Which of 15 crystals that contain nitrogen has a minimum direct gap of 0.874 eV, within 0.100 eV? We calculate the minimum direct gap one candidate at a time with WC in FLEUR. Geometries were taken from an earlier relaxation with PBEsol.

For all candidates, the mean atomic mass is known in advance:

<table>
<tr><th>candidate</th><th>structure</th><th>mean atomic mass (u)</th></tr>
<tr><td>La2ScAlN4</td><td>R3m</td><td>50.72</td></tr>
<tr><td>AlN</td><td>rock salt</td><td>20.49</td></tr>
<tr><td>InBN2</td><td>P3m1</td><td>38.41</td></tr>
<tr><td>MgHfN2</td><td>I4_1/amd</td><td>57.70</td></tr>
<tr><td>Al3P2N</td><td>I-4m2</td><td>26.15</td></tr>
<tr><td>Li4NCl</td><td>R-3m</td><td>12.87</td></tr>
<tr><td>Al5InN6</td><td>C2/m</td><td>27.81</td></tr>
<tr><td>YSc2InN4</td><td>R-3m</td><td>43.71</td></tr>
<tr><td>Ga3In2N5</td><td>R-3m</td><td>50.88</td></tr>
<tr><td>YScInN3</td><td>Imm2</td><td>48.45</td></tr>
<tr><td>Sc6InN7</td><td>R-3m</td><td>34.47</td></tr>
<tr><td>Sc4AlInN6</td><td>Cm</td><td>33.81</td></tr>
<tr><td>AlIn2N3</td><td>Imm2</td><td>49.77</td></tr>
<tr><td>AlGa2N3</td><td>P6_3mc</td><td>34.74</td></tr>
<tr><td>Li6AsN</td><td>P-6m2</td><td>16.32</td></tr>
</table>

Earlier results for crystals that contain nitrogen show that a higher mean atomic mass mostly goes with a smaller minimum direct gap. This guides the choice. We calculate Li4NCl first and get 1.904 eV. Since the result is too high, the next candidate has a higher mean atomic mass: Al3P2N, at 26.15 u, giving 0.827 eV. That is the crystal we were after. The search ends.